### The formation energy of crystals of space group P2/m and selection of a candidate with the target value

Among 10 crystals of space group P2/m, the one with a formation energy of -1.4369 eV/atom, within 0.0600 eV/atom, was sought. The formation energy was calculated for one candidate at a time at the PBEsol level with CP2K. The following table lists the candidates together with their mean nearest-neighbour distance, taken from earlier calculations.

```
candidate   mean nearest-neighbour distance (Å)
Na3Co3GeO8                                2.003
Sc2AlGaN4                                 2.132
AuBiS4                                    2.373
TaNbSe5                                   2.445
AuBiSe4                                   2.579
Hf2GeSnO8                                 2.007
Pb4TeSeSO                                 2.810
ZrHf2WN4                                  2.208
Al5Ni2Ru3                                 2.512
AuBiTe4                                   2.887
```

The choice of the next candidate was based on earlier results for crystals of space group P2/m, according to which a larger mean nearest-neighbour distance is mostly accompanied by a higher formation energy.

For Al5Ni2Ru3, the first candidate, the formation energy was calculated as -0.6768 eV/atom. Since the value exceeded the target, Sc2AlGaN4, with a smaller mean nearest-neighbour distance of 2.132 Å, was calculated next, yielding -1.4272 eV/atom. With this value, the crystal sought was found, and no further candidates were examined.